Goal: among 10 sheets that contain selenium, find one with an electron affinity of 2.9 eV within 0.1 eV. Each candidate is calculated in turn with rev-vdW-DF2 using VASP.

Earlier calculations give the band gap of each candidate:

| candidate | form | band gap (eV) |
|---|---|---|
| PtSeS | 4 layers | 0.18 |
| Ga2Se5 | 2 layers | 1.21 |
| PtSnP2Se6 | single layer | 0.98 |
| ZrSn2Se6 | single layer | 0.22 |
| BiSb3Se6 | 2 layers | 0.31 |
| ZrHf4Se10 | 2 layers | 0.40 |
| Pt3Se4S2 | 2 layers | 0.47 |
| WSe2 | turned 180°, Se over W | 1.32 |
| HfSeS | 3 layers | 0.48 |
| PbSeO3 | 2 layers | 3.20 |

Among sheets that contain selenium, earlier results show that a larger band gap mostly goes with a smaller electron affinity, and the choice follows this. The first candidate is Ga2Se5, and its electron affinity comes out as 4.2 eV. Too high. Turning to a larger band gap, the next candidate is PbSeO3 (3.20 eV), which gives 2.9 eV. This is the crystal that was looked for. It meets 2.9 eV, and the search needed two runs.